### Target density of SiC (P3m1) via control of strain along [1-100] under uniaxial stress

The question is at which strain along [1-100] under uniaxial stress the density of SiC (P3m1) equals 3.225 g/cm³, to within 0.004 g/cm³. It is answered by PBEsol calculations carried out in GPAW. Runs are available only at the following settings: -2, -1, 0, +1 and +2 %.

First run: setting 0 %, result 3.204 g/cm³. As stretching a crystal usually lowers its density, a value that is too low indicates on which side to continue. The next run uses −1 % and yields 3.226 g/cm³. This value lies within the tolerance around the target of 3.225 g/cm³, so the search stops here. Between the calculated points, 3.225 g/cm³ would be reached near −0.95 %, as obtained by interpolation.